The aim is to find the biaxial strain in the (001) plane at which W18O49 (P2/m) has a density of 7.792 g/cm³ to within 0.010 g/cm³, using r2SCAN+SOC in the unnamed code. Only -0.75, 0, +0.75 and +1.5 % can be used as settings for the runs.

Starting at 0 %, we obtain 7.712 g/cm³.

Stretching a crystal usually lowers its density, as is well established. With the value too low, the search moves to -0.75 % and obtains 7.789 g/cm³. That is within the tolerance of the target, so the search stops here.